**Biaxial strain in the (100) plane as a handle on the maximum atomic spin moment of Co5Ir3 (Fmm2)**

What we want is the biaxial strain in the (100) plane at which Co5Ir3 (Fmm2) has a maximum atomic spin moment of 1.63 μB, give or take 0.01 μB. To find it, we run PBEsol calculations in Quantum ESPRESSO 7.5. Here the choice is fixed in advance: a run is possible at -3.6, -2.4, -1.2 and 0 % and at no other setting.

The first run, at 0 %, gives 1.75 μB. Look at where we started: an end of the range, and the value was already too high. Only one direction is left, so we go to −2.4 %, which gives 1.66 μB.

A linear estimate from the last two runs points to about −3.2 %. Taking the nearest available setting, −3.6 %, we get 1.63 μB. Close enough to 1.63 μB, and the search ends after three runs.